**Which of the crystals of space group P1 has the wanted transverse speed of sound?**

Which of 13 crystals of space group P1 has a transverse speed of sound of 3.314 km/s, within 0.090 km/s? I calculate the transverse speed of sound with MACE-MPA-0+D3(BJ) in MACE, one candidate at a time. Earlier calculations give the mean nearest-neighbour distance of each candidate, listed in the table below.

```
candidate      mean nearest-neighbour distance (Å)
AlGa5In2O12                                 1.8943
Mg5ZnHg2Te4S4                               2.5396
Hg2GeSnAs3P                                 2.4575
SiGe2SnO8                                   1.7263
Be2SiGeAs3P                                 2.2146
YScSiGeO7                                   1.7745
Sn4S7O                                      2.3761
Al5GaIn2O12                                 1.8287
YAl2Ga2InN6                                 1.9493
In2CdSe3S                                   2.5565
MgZn5Hg2Te4S4                               2.4630
Al4In2WO12                                  1.8990
Ge2SnS5O                                    2.1131
```

I choose the next candidate using a trend from earlier results: in crystals of space group P1, a larger mean nearest-neighbour distance mostly comes with a lower transverse speed of sound.

First I calculate Ge2SnS5O, which gives 2.023 km/s.

Since the value is too low, I choose a crystal with a smaller mean nearest-neighbour distance, namely YScSiGeO7 at 1.7745 Å. Its result is 3.599 km/s.

A linear estimate based on the last two results points to a mean nearest-neighbour distance of about 1.8357 Å. With 1.8287 Å, Al5GaIn2O12 is the closest candidate left. It gives 3.940 km/s.

I expected Al5GaIn2O12 to come closer, but its result moved away from the target. The mean nearest-neighbour distance is clearly not all that counts, so I continue. Since the value is too high, I choose a crystal with a larger mean nearest-neighbour distance, namely Al4In2WO12 at 1.8990 Å. Its result is 3.134 km/s.

From the last two results, a straight line suggests a mean nearest-neighbour distance near 1.8833 Å. I take AlGa5In2O12, the nearest of those left at 1.8943 Å, and obtain 3.261 km/s.

That matches the target of 3.314 km/s, and I stop after five runs.